Calculations with PBEsol, performed in the unnamed plane-wave code, are used to determine the share of Ni replaced by Pt at which MnFeNi6 (Fm-3m) attains a volume per atom of 10.8 Å³, within 0.2 Å³. The admissible settings for a run are limited to 0, 33.3, 66.7, 83.3 and 100 %.

The initial run is made at 83.3 % and gives 13.9 Å³. The result exceeds the target, but one run does not indicate the direction of change. A second run at 66.7 % gives 13.3 Å³. The next run continues in the same direction, to 33.3 %, as the last step did not go far enough. It gives 12.1 Å³. The change was in the right direction but insufficient. Continuing to 0 % gives 10.7 Å³. This satisfies the tolerance. In total the search comprised four runs. By interpolation between the calculated points, the setting for exactly 10.8 Å³ is about 2.4 %.